Ga3AlAs4 (Cm): dependence of the mean nearest-neighbour distance on biaxial strain in the (001) plane

The aim is to find the biaxial strain in the (001) plane at which the mean nearest-neighbour distance of Ga3AlAs4 (Cm) equals 2.4626 Å to within 0.0009 Å. Calculations were performed with GFN1-xTB in tblite 0.8.0. Calculations are available only at -1, -0.5, 0, +0.5 and +1 %.

A first run was made at 0 %. It gives 2.4583 Å. Because stretching a crystal usually moves its atoms apart and the present value is too low, setting +1 % was taken next. It gave 2.4655 Å. From a straight line through the previous two runs, the target is expected at about +0.60 %. The next run was therefore made at +0.5 % and gives 2.4622 Å. The result agrees with the target of 2.4626 Å within the tolerance, so no further runs were made.